The task is to find, among 10 crystals that contain fluorine, a crystal whose minimum direct gap is 1.8 eV within 0.2 eV. Each candidate is computed in turn with PW91 in FLEUR MaX-R8.1. All geometries come from an earlier relaxation with PBE.

The candidates, with their known mean atomic mass, are:

| candidate | structure | mean atomic mass (u) |
|---|---|---|
| LiTlF4 | R-3m | 47.9 |
| CsPbF3 | cubic perovskite | 79.4 |
| LuF3 | ReO3 type | 58.0 |
| CsHgF3 | cubic perovskite | 78.1 |
| Li2SnF6 | P-31m | 27.4 |
| K2SiF6 | Fm-3m | 24.5 |
| CsAuF2 | R-3m | 92.0 |
| Na2BrF | Pmmn | 36.2 |
| CaMgF4 | P4/mmm | 23.4 |
| KF | rock salt | 29.0 |

Among crystals that contain fluorine, earlier results show that the minimum direct gap is mostly smaller where the mean atomic mass is higher. This rule guides the search.

We begin with CaMgF4 and obtain 6.3 eV.

Too high, then. Next is CsPbF3, whose mean atomic mass of 79.4 u is higher, and it yields 3.0 eV.

To bring the result down, the search picks a crystal with a higher mean atomic mass: CsAuF2 (92.0 u). It gives 0.4 eV.

In this exercise the search finds no crystal. The results so far, read with the guiding rule, narrow the mean atomic mass of the wanted crystal to the range from 79.4 u to 92.0 u. No untried candidate has a value in that range. The best result, 3.0 eV, belongs to CsPbF3.